Runs with r2SCAN in the unnamed code were used to locate the biaxial strain in the (001) plane at which the strain normal to the plane of Al3AsN2 (I-4m2) equals 1.06 % to within 0.20 %. Only -1.5, -0.75, +0.75 and +1.5 % are available as settings for the runs.

A first calculation at +1.5 % returns -2.22 %. So far the value is too low. The next setting follows from the fact that a crystal that is stretched in a plane usually gets thinner across it, which points to +0.75 %. Its result is -1.09 %. A linear estimate from the last two points puts the target near -0.68 %. The closest setting that can be run is -0.75 %, and it gives 1.17 %. That is within the tolerance, so the search stops here.

Below is each run in turn, in the same order as in the text above.

```
strain (%)  normal strain (%)
1.5                     -2.22
0.75                    -1.09
-0.75                    1.17
```